Strain along [001] under uniaxial stress as a control on the uniaxial stress of Ba3HfTi2O9 (Amm2)

The aim is to find the strain along [001] under uniaxial stress at which Ba3HfTi2O9 (Amm2) attains a uniaxial stress of 4.2 GPa, to within 0.4 GPa. Calculations with SevenNet-l3i5+D3(BJ) in SevenNet provide the answer. Runs are available at -2.4, -1.2, +1.2 and +2.4 % and at no other settings.

We begin at +1.2 % and obtain 2.1 GPa. The current result is too low, and more stretching needs more tensile stress. The next run therefore uses +2.4 % and yields 4.0 GPa. This meets the target of 4.2 GPa within the tolerance, so no further runs are needed.